The aim here is to identify, among 14 crystals that contain gallium, a crystal whose band gap equals 0.960 eV within 0.100 eV. Candidates are calculated one after another with revPBE in Quantum ESPRESSO. The structures used here are those obtained from a previous relaxation with PBE. Known values of the mean atomic mass for all candidates are collected in the table below.

```
candidate     structure  mean atomic mass (u)
GaIn3SbAs3          R3m                 95.09
GaIn5Sb4AsP          Cm                103.06
Ga2In2SbAs3         R3m                 89.45
AlGa3O6              Cm                 33.21
GaIn5Sb2As3P         Cm                 95.26
ScAlGaInO6           R3                 35.25
ScGaN2             R-3m                 35.67
AlGaIn2Sb4           Pm                101.67
Ga2SiGeO7            Cm                 32.01
AlGa7N8              Cm                 39.19
GaIn5As5P            Cm                 87.45
GaInN2             P3m1                 53.14
AlGa2InSbAs3        R3m                 78.47
InGaZnO4            R3m                 44.85
```

Earlier results for crystals that contain gallium show that those with a higher mean atomic mass mostly have a smaller band gap, and this guides the choice of candidates.

The first calculation, for GaInN2, gives a band gap of 0.260 eV. The result lies below the target. A candidate with a lower mean atomic mass is therefore selected, namely ScAlGaInO6, at 35.25 u, and its calculation yields 3.238 eV. Drawing a straight line through the two most recent results, the target corresponds to a mean atomic mass of approximately 48.93 u. The closest remaining candidate is InGaZnO4, at 44.85 u, which gives 1.242 eV. The search concluded without a result after three runs. Taken together with the guiding criterion, the computed values indicate a mean atomic mass between 44.85 u and 53.14 u for the sought crystal, but no untried candidate lies within that range. Of the crystals studied, InGaZnO4 came nearest, with 1.242 eV.